**Screening crystals that contain tin by density of states near the Fermi level**

Which of 11 crystals that contain tin has a density of states near the Fermi level of 0.19 states/eV per atom, within 0.01 states/eV per atom? You calculate the density of states near the Fermi level for one candidate at a time with LDA in SIESTA 5.4.2. You start from structures that were already relaxed with r2SCAN+rVV10.

The table below lists the mean atomic mass of every candidate, which is already known.

\begin{tabular}{lr}
\hline
candidate & mean atomic mass (u) \\
\hline
Si2SnC3 (P3m1) & 35.15 \\
CdSnSe2 (P-6m2) & 97.27 \\
Si4Ge2SnC3 (R3m) & 41.23 \\
GeSn4C3 (R3m) & 72.94 \\
Sn2TeSe3 (P3m1) & 100.32 \\
TaSn2Se4S2 (P3m1) & 88.71 \\
Si4Ge2SnC3 (Imm2) & 41.23 \\
ZnCuSn2O4 (P4mm) & 53.79 \\
SnTe2 (P6\_3mc) & 124.64 \\
Sn2C3 (R3m) & 54.69 \\
TiSn2S6 (P-31m) & 53.07 \\
\hline
\end{tabular}

We pick candidates with a simple rule that holds for crystals that contain tin: a higher mean atomic mass usually comes with a higher density of states near the Fermi level. The first candidate is Sn2TeSe3, and its density of states near the Fermi level comes out as 0.52 states/eV per atom. Since the value exceeds the target, Si4Ge2SnC3 (R3m) comes next, with a lower mean atomic mass of 41.23 u. It gives 0.19 states/eV per atom. Si4Ge2SnC3 (R3m) meets the target with 0.19 states/eV per atom, after two runs.